Suppose we need a crystal with a surface energy of 0.36 J/m², within 0.09 J/m², from a set of 11 films with (11-20) faces. Calculations with PBEsol in VASP 6.6.1 are done for one candidate after another.

We begin from the mean nearest-neighbour distance of each candidate, known from earlier calculations and shown in the table below.

| candidate | crystal structure | film | mean nearest-neighbour distance (Å) |
|---|---|---|---|
| CaHfO2F2(11-20) | R3m | 3.7 Å | 2.04 |
| ScCuS2(11-20) | P3m1 | 5.6 Å | 2.28 |
| ZnCdTe2(11-20) | R3m | 6.6 Å | 2.64 |
| B3SbAs2(11-20) | P3m1 | 5.2 Å | 2.07 |
| Ga5SbAs4(11-20) | R3m | 4.1 Å | 2.42 |
| AlGaInN3(11-20) | P3m1 | 9.1 Å | 1.93 |
| TiWN(11-20) | P3m1 | 6.0 Å | 2.01 |
| HfWN2(11-20) | P-6m2 | 7.3 Å | 2.11 |
| TaNbC2(11-20) | P-6m2 | 9.1 Å | 2.15 |
| Ga5As3P2(11-20) | R3m | 5.9 Å | 2.39 |
| Al3NiCu(11-20) | P3m1 | 4.1 Å | 2.42 |

In earlier results for films with (11-20) faces, the mean nearest-neighbour distance and the surface energy mostly move in opposite directions, those with a larger mean nearest-neighbour distance having a lower surface energy. We follow this trend in choosing. We begin with Ga5SbAs4(11-20), which gives 0.51 J/m². Since the result is too high, we move to ZnCdTe2(11-20), whose mean nearest-neighbour distance of 2.64 Å is larger. Its result is 0.30 J/m². This is the crystal we wanted, and the search ended after two runs.